Search for a target density among crystals that contain nickel

Calculations with rVV10 in the unnamed code, made for one candidate at a time, are used to identify which of 12 crystals that contain nickel has a density of 5.507 g/cm³, within 0.200 g/cm³. Each candidate's mean atomic mass, known beforehand, is given in the following table.

| candidate | structure | mean atomic mass (u) |
|---|---|---|
| NiGeSe2 | P4mm | 72 |
| Ni2PtSe6 | R-3 | 87 |
| GaNiS2Br2 | Pmm2 | 59 |
| NiSbS3 | C2/m | 55 |
| Cd3NiO4 | I4mm | 57 |
| NiH2O2 | C2/m | 19 |
| HfNiPbO4 | I4mm | 73 |
| VNiP2S6 | C2 | 36 |
| FeNiH4O4 | P2/m | 18 |
| NiO2 | fluorite | 30 |
| NiI2 | C2/m | 104 |
| NiH12C12N2Cl4 | P-1 | 12 |

Earlier results for crystals that contain nickel show that those with a higher mean atomic mass mostly have a higher density, and this guides the choice.

1. First in line is NiH12C12N2Cl4. Its calculated density is 1.833 g/cm³.
2. Too low a result leads to GaNiS2Br2, a candidate with a higher mean atomic mass (59 u). The calculation gives 4.424 g/cm³.
3. A linear estimate puts the target at a mean atomic mass of about 79 u. Of the remaining crystals, HfNiPbO4 is nearest, at 73 u, and it yields 9.199 g/cm³.
4. Since the result exceeds the target, the next candidate is NiGeSe2, with a lower mean atomic mass of 72 u. Its result is 5.440 g/cm³.

That crystal meets the target of 5.507 g/cm³, and the search stops here.